For Ca2TaAlO6 (I4/m), the strain along [100] under uniaxial stress is sought at which its minimum direct gap comes to 4.02 eV, within 0.01 eV, by means of LDA calculations performed with GPAW 26.7.0. Calculations are available only at -3, -2, -1 and 0 %, so the answer can be given only in terms of these settings.

The first run, at -1 %, gives 4.06 eV. This is too high, and a single run does not show in which direction the setting should move, so a second run is made at 0 %, giving 4.07 eV. The direction of the last step was wrong, and the search accordingly moves to -3 %, on the other side, where the result is 3.90 eV. Because the results at -3 % and -1 % lie on either side of the target, -2 %, a setting between the two, is chosen next, and it gives 4.02 eV. The result is thus within the tolerance, which concludes the search after four runs.